**Searching over biaxial strain in the (0001) plane for a target density of states near the Fermi level in Ti3Co3SiGe2 (P-62m)**

For Ti3Co3SiGe2 (P-62m), we look for the biaxial strain in the (0001) plane that gives a density of states near the Fermi level of 0.732 states/eV per atom (within 0.010 states/eV per atom). Calculations with PBEsol in VASP will tell us. We can only run the calculation at a fixed set of settings. These are -4.5, -3, -1.5 and 0 %.

Run one, at -4.5 %, gives 0.584 states/eV per atom. We started at the extreme setting. The value was too low. So we can only move in one direction, and -3 % comes next. It gives 0.648 states/eV per atom.

A linear estimate from the last two runs puts the target near -1.0 %. We take the closest setting we have, -1.5 %. The result is 0.734 states/eV per atom. That meets the tolerance. No further runs are needed.

All runs are collected in the following table. They appear in the order in which they were done.

```
strain (%)  DOS within 0.2 eV of the Fermi level (states/eV per atom)
-4.5                                                            0.584
-3                                                              0.648
-1.5                                                            0.734
```